Here the question is at what pressure the density of TiSiC2 (R3m) comes to 3.772 g/cm³ within 0.010 g/cm³, and it is answered by PBEsol calculations run in GPAW. Only the settings 0, 3, 6 and 12 GPa were accessible in the calculations.

Starting at 0 GPa, the calculation yields 3.568 g/cm³.

So far the result is too low, and pressure raises the density. The search therefore moves to 3 GPa, where the value is 3.623 g/cm³.

A linear estimate from the last two points puts the target near 11.1 GPa, so the next run is at 12 GPa, the closest available setting. It yields 3.776 g/cm³.

This lies within the tolerance, so the search ends here.